I looked for the biaxial strain in the (001) plane at which the minimum direct gap of Li6HS2I (C2) comes to 4.795 eV, within 0.005 eV, using HSE06@PBE in GPAW 26.7.0. The geometries come from a prior relaxation with PBEsol. Settings other than -3, -1.5, 0, +1.5 and +3 % cannot be run.

Run one, at 0 %: 4.749 eV. Too low. One point does not tell which way to move, so the next run is at +1.5 % and gives 4.718 eV. The last step increased the distance to the target. At -1.5 %, on the other side, the result is 4.781 eV.

Right direction, too short a step. Going further, to -3 %, gives 4.796 eV. That is within the tolerance of the target, so the search ends here. Exactly 4.795 eV would correspond to about -2.90 %, by interpolation between the runs.

For reference, the full list of runs, oldest first:

```
strain (%)	minimum direct gap (eV)
0	4.749
1.5	4.718
-1.5	4.781
-3	4.796
```